The biaxial strain in the (010) plane that gives TaMo3S8 (Imm2) a chosen density

The search varies the biaxial strain in the (010) plane until the density of TaMo3S8 (Imm2) matches 5.668 g/cm³ within 0.010 g/cm³, using rev-vdW-DF2 in VASP. Runs are possible at -2.25, -1.5, -0.75 and 0 % only.

A first run at −0.75 % returns 5.603 g/cm³.
So far the result is too low, and stretching a crystal usually lowers its density. The next run therefore uses −2.25 % and yields 5.742 g/cm³.
A straight line through the two latest results meets the target near −1.45 %. The closest available setting is −1.5 %, which gives 5.672 g/cm³.
This result is close enough to 5.668 g/cm³, and the search ends after three runs.